The task: find the pressure that gives TaNbSi2 (R-3m) a lattice parameter c of 17.38 Å, within 0.02 Å. We calculate with r2SCAN in GPAW. We restrict the search to the settings we can compute, which are 0, 4, 8 and 12 GPa.

Run one uses 4 GPa and yields 17.63 Å. Physics points the way here: pressure usually shortens the lattice parameters. With the value too high, we pick 8 GPa. The result is 17.50 Å. A straight line through the last two runs reaches the target at about 11.7 GPa. The nearest available setting is 12 GPa. It gives 17.38 Å. This lies within the tolerance of the target, so the search ends.